Which strain along [010] under uniaxial stress gives SiO2 (C2) the right band gap

At which strain along [010] under uniaxial stress does SiO2 (C2) reach a band gap of 6.370 eV, within 0.006 eV? We answer that by running PBE calculations in GPAW 26.7.0 with local orbitals. We can only run it at -2, -1, 0, +1 and +2 %, so those are the settings to pick from.

At 0 %, the result is 6.327 eV.

That's too low, and from one run we can't tell which way to go, so we try −1 %. It gives 6.350 eV.

The linear estimate from the last two runs puts the target at about −1.9 %. At −2 %, the nearest option, we get 6.367 eV.

This result meets the target within the tolerance, and with three runs made, we're finished.

For reference, this is the full list of runs, kept in the order we ran them.

| strain (%) | band gap (eV) |
|---|---|
| 0 | 6.327 |
| −1 | 6.350 |
| −2 | 6.367 |